The aim was to find the pressure at which the mean nearest-neighbour distance of Li2BiSbS4 (Pmma) reached 2.6397 Å, within 0.0008 Å. Each run was a PET-OMAD-S calculation in UPET. No runs were possible at settings other than 0, 0.5, 1 and 1.5 GPa.

The first run, at 0 GPa, gave 2.6505 Å. The value so far was too high. Since pressure usually brings the atoms closer together, the next run used 0.5 GPa, which gave 2.6453 Å.

A linear estimate from the last two runs put the target at about 1.04 GPa, so the next run was at 1 GPa, the closest setting available. It gave 2.6402 Å. This met the target within the tolerance. In all, three runs were made.